## Target maximum zone-centre vibration frequency for Zn3CdO4 (Amm2): search over the share of Zn replaced by Mg

This section finds the share of Zn replaced by Mg that gives Zn3CdO4 (Amm2) a maximum zone-centre vibration frequency of 594 cm⁻¹. The tolerance is 1 cm⁻¹. PBEsol calculations in VASP 6.6.1 are used. Runs are possible only at 0, 33.3, 66.7 and 100 %.

The first run, at 66.7 %, gives 590 cm⁻¹. The result falls short of the target. With one point the direction is unknown, so we try 100 %, which gives 594 cm⁻¹. This is within the tolerance, so the search ends.